Calculations with MACE-MPA-0 in MACE determine the biaxial strain in the (001) plane at which LaYAl2O6 (I-42m) has a volume per atom of 10.62 Å³, to within 0.02 Å³. Runs are available only at -3.6, -2.4, -1.2 and 0 %.

At -2.4 % the result is 10.48 Å³. Stretching a crystal usually gives it more volume. With the value too low, the next run uses 0 % and gives 10.79 Å³. The last two runs, joined by a straight line, put the target near -1.3 %. The run at -1.2 %, the closest setting available, gives 10.63 Å³. The run at -1.2 % meets the target of 10.62 Å³ with 10.63 Å³, after three runs.